Among 10 crystals of space group I-4 that contain sulfur, which one has a density of 4.140 g/cm³, within 0.070 g/cm³? Calculations with HSE06 in VASP check one candidate at a time.

The candidates and their known mean atomic mass are listed here.

| candidate | mean atomic mass (u) |
|---|---|
| ZnInCdCuS4 | 61 |
| AlGaAu2S4 | 77 |
| Zn2GaAgS4 | 55 |
| BeAg2SiS4 | 48 |
| ZnAlCdAgS4 | 55 |
| Ga4Ge2SeS | 67 |
| CuAgHgGeS4 | 72 |
| Ga4SeC2S | 52 |
| Al4SeC2S | 30 |
| In4SeC2S | 74 |

Earlier results for crystals of space group I-4 that contain sulfur show that a higher mean atomic mass mostly goes with a higher density. We use this to choose.

The first candidate is Ga4Ge2SeS. Its density comes out as 4.795 g/cm³. That is too high. So a crystal with a lower mean atomic mass is next: Zn2GaAgS4, with 55 u. It gives 4.361 g/cm³. From the last two results, a straight line points to a mean atomic mass near 49 u. BeAg2SiS4 is nearest among the rest, at 48 u. It gives 4.130 g/cm³. So this is the crystal we wanted. It meets 4.140 g/cm³.